We search for the biaxial strain in the (110) plane that brings the minimum direct gap of SrTiO3 (P4/mbm) to 4.042 eV. The tolerance is 0.009 eV. All runs use GLLB-SC in GPAW. These calculations start from structures already relaxed with PBEsol. Runs are possible only at -1.6, -0.8, 0, +0.8 and +1.6 %.

The search begins with a run at +0.8 %, which gives 3.942 eV. This lies below the target. A second run at 0 % should show which way to go. It yields 4.000 eV.

A straight line through the two latest points suggests −0.58 %. Running at −0.8 %, as close as the settings allow, gives 4.037 eV. This is within the tolerance of the target, 4.042 eV. The search ends here, after three runs.

The table gives each run in the sequence in which it was done.

```
strain (%),minimum direct gap (eV)
0.8,3.942
0,4.000
-0.8,4.037
```